Among 14 crystals that contain chlorine, I want the one whose mean nearest-neighbour distance comes to 2.74 Å within 0.02 Å. The mean nearest-neighbour distance is calculated with r2SCAN in GPAW 26.7.0, candidate by candidate. The mean atomic mass of each candidate, known before the search:

\begin{tabular}{lr}
\hline
candidate & mean atomic mass (u) \\
\hline
Rb2PbCl6 (Fm-3m) & 66 \\
CdCl2 (rutile) & 61 \\
Cs2SnPbBr2Cl4 (I4/mmm) & 89 \\
KNaMnCl6 (P312) & 37 \\
Cs2TeCl6 (Fm-3m) & 67 \\
Cs2AgBiCl6 (Fm-3m) & 80 \\
Cs2SnBr5Cl (I4mm) & 91 \\
Cs2ZrCl6 (Fm-3m) & 63 \\
CsClO4 (F-43m) & 39 \\
Tl2PtCl6 (Fm-3m) & 91 \\
Rb2WCl6 (Fm-3m) & 63 \\
Na3ClO (Pm-3m) & 24 \\
Cs2SnBr4Cl2 (I4/mmm) & 86 \\
Rb2PbClF6 (Fm-3m) & 53 \\
\hline
\end{tabular}

I go by a trend from earlier results for crystals that contain chlorine: the ones with a higher mean atomic mass mostly also have a larger mean nearest-neighbour distance.

The first crystal I calculate is Cs2SnPbBr2Cl4, with a mean nearest-neighbour distance of 3.05 Å. That is above the target. I move to a lower mean atomic mass and take Cs2TeCl6 (67 u), which gives 2.81 Å. A straight line through the last two results puts the target at a mean atomic mass of about 61 u. Of the candidates left, CdCl2 is nearest (61 u), and it gives 2.62 Å. The linear estimate from the last two results is a mean atomic mass of roughly 65 u. The closest remaining candidate is Rb2PbCl6, at 66 u. Result: 2.78 Å. Too high, so next a crystal with a lower mean atomic mass: Cs2ZrCl6, at 63 u. It gives 2.75 Å. This crystal meets the target of 2.74 Å, and the search is over.